The runs below search 12 crystals that contain molybdenum for one with a volume per atom of 14.126 Å³, within 0.300 Å³. Candidates are taken in turn, and each is calculated with r2SCAN in VASP 6.6.1.

Before any calculation of the target property, the mean atomic mass of every candidate was already available, as listed below.

| candidate | structure | mean atomic mass (u) |
|---|---|---|
| VMoN2 | Pmm2 | 43.7 |
| Ti2TaMoSi4 | Pmm2 | 60.6 |
| IrRu5WMo | Amm2 | 122.2 |
| TiMoSiC | R3m | 46.0 |
| Ta2MoN3 | R32 | 83.3 |
| Au4Mo | I4/m | 176.8 |
| TaIr2MoSi2 | Pmn2_1 | 119.6 |
| TaMo2 | CdI2 type | 124.3 |
| Ti2Mo2Si5Ge3 | Amm2 | 53.8 |
| Ta2Mo | Fmmm | 152.6 |
| Cr3Mo3Ge2 | R32 | 73.6 |
| ZrMo2 | cubic Laves | 94.4 |

Earlier results for crystals that contain molybdenum show that those with a higher mean atomic mass mostly have a larger volume per atom, and this guided the choice of candidates.

1. Calculating Ti2TaMoSi4 first yields a volume per atom of 14.954 Å³.
2. Being above the target, this calls for a lower mean atomic mass. The next candidate is therefore TiMoSiC, whose mean atomic mass of 46.0 u leads to 13.051 Å³.
3. Drawing a straight line through the two most recent results places the target near a mean atomic mass of 54.2 u. The nearest remaining candidate is Ti2Mo2Si5Ge3 (53.8 u), which yields 14.339 Å³.

With this the search ended, since this crystal meets the target of 14.126 Å³, after three runs in total.